The question is at which biaxial strain in the (001) plane the volume per atom of Ba2HfTiO6 (Fm-3m) reaches 13.52 Å³, within 0.02 Å³. We answer it with PET-OMAD-S calculations in UPET 0.3.1. The available runs are at 0, +0.75, +1.5 and +2.25 % only.

The first calculation is at 0 %, and it gives 13.39 Å³. The value so far is too low. Since stretching a crystal usually gives it more volume, the next setting to try is +1.5 %, and it gives 13.67 Å³.

From the last two runs, a straight line gives about +0.70 %. Closest available is +0.75 %, which gives 13.53 Å³. The result matches 13.52 Å³ within the tolerance, which ends the search after three runs.

The following table puts the runs described above side by side, in the sequence they were made.

\begin{tabular}{lr}
\hline
strain (\%) & volume per atom (Å³) \\
\hline
0 & 13.39 \\
1.5 & 13.67 \\
0.75 & 13.53 \\
\hline
\end{tabular}